The question addressed by these PET-OMat-S calculations in UPET is at which share of Ga replaced by Zn the lattice parameter a of AlGa3PN3 (Cm) equals 12.57 Å, within a tolerance of 0.01 Å. Only the settings 0, 5.56, 8.33 and 16.67 % were available for the runs.

Starting from 0 %, the first result is 12.44 Å. The opening run sat at one end of the available settings, and the value it produced was too low. The remaining candidates all lie on one side, so 5.56 % comes next. Its result is 12.53 Å. From the last two runs, a linear estimate puts the target at about 8.0 %. The closest setting available is 8.33 %, and there the result is 12.57 Å. The value of 12.57 Å at 8.33 % satisfies the target of 12.57 Å, and the search is complete after three runs.